# Target volume per atom of Zr2Hf3Se10 (P-3m1) via control of biaxial strain in the (0001) plane

The question is at which biaxial strain in the (0001) plane the volume per atom of Zr2Hf3Se10 (P-3m1) equals 24.361 Å³, to within 0.030 Å³. It is answered by MACE-MPA-0+D3(BJ) calculations carried out in MACE. Runs are available only at the following settings: -0.5, 0, +0.5 and +1 %.

First run: setting 0 %, result 24.152 Å³. As stretching a crystal usually gives it more volume, a value that is too low indicates on which side to continue. The next run uses +1 % and yields 24.568 Å³. The last two results, joined by a straight line, put the target near +0.50 %. The run is made at +0.5 %, the closest available setting, and gives 24.354 Å³. This is within the tolerance, and the search ends.